The aim was to identify, among 11 crystals of space group R3m that contain phosphorus, a crystal whose mean nearest-neighbour distance is 2.1324 Å to within 0.0200 Å, with each candidate calculated in turn by PET-OMAD-S in UPET. The previously known mean atomic masses of the candidates are collected in the following table.

| candidate | mean atomic mass (u) |
|---|---|
| Ga3InBi3P | 123 |
| B2PN | 17 |
| In2B3As2P3 | 50 |
| AlGa3InP5 | 51 |
| ZnGeAsP | 61 |
| AlInAsP | 62 |
| MgGeBiP | 84 |
| Ga4As3P | 67 |
| AlBSbP | 48 |
| In5As2P2N | 80 |
| Ga3In2P5 | 59 |

Earlier results for crystals of space group R3m that contain phosphorus show that those with a higher mean atomic mass mostly have a larger mean nearest-neighbour distance. This guides the choice among the candidates. The first candidate is Ga3In2P5, with a calculated mean nearest-neighbour distance of 2.4020 Å. As the result is too high, B2PN was taken next because of its lower mean atomic mass, 17 u, and it gives 1.6798 Å. On a linear estimate from the two most recent results, the target corresponds to a mean atomic mass near 43 u. The closest remaining candidate is AlBSbP, at 48 u. Its result is 2.1400 Å. As this value agrees with 2.1324 Å within the tolerance, this is the crystal sought, and the search ends here.